We now seek, among 13 crystals that contain sodium, a crystal with a c-axis thermal expansion coefficient at 300 K of 28 ×10⁻⁶/K, allowing 1 ×10⁻⁶/K. The c-axis thermal expansion coefficient at 300 K is obtained with PBEsol in VASP for one candidate after another.

The following table gives, for each candidate, the Debye temperature obtained in earlier calculations.

```
candidate  structure  elastic Debye temperature (K)
NaSbN2          R-3m                          515.4
NaInSe2         R-3m                          253.7
NaSnAs        P6_3mc                          218.9
NaScSe2         R-3m                          311.9
NaScS2          R-3m                          442.6
NaCaP          P-62m                          440.7
NaTiS2          R-3m                          461.6
NaHg2         P6/mmm                          134.4
NaScO2          R-3m                          668.4
NaGaSe2         R-3m                          281.6
NaAlSi        P4/nmm                          379.2
NaMgAs        P4/nmm                          311.4
NaInO2          R-3m                          457.9
```

The choice is guided by what earlier results show for crystals that contain sodium: a higher Debye temperature usually comes with a smaller c-axis thermal expansion coefficient at 300 K. We begin with NaTiS2 and obtain 15 ×10⁻⁶/K. Since the value is too low, the next candidate is NaAlSi, with a lower Debye temperature of 379.2 K. Its result is 24 ×10⁻⁶/K. A straight line through the last two results puts the target at a Debye temperature of about 342.6 K. Of the remaining candidates, NaScSe2 comes nearest, at 311.9 K, and it gives 24 ×10⁻⁶/K. The value falls short, so we pick NaInSe2, whose Debye temperature is lower at 253.7 K. It yields 27 ×10⁻⁶/K. Since the result is within the tolerance, the search has found its crystal.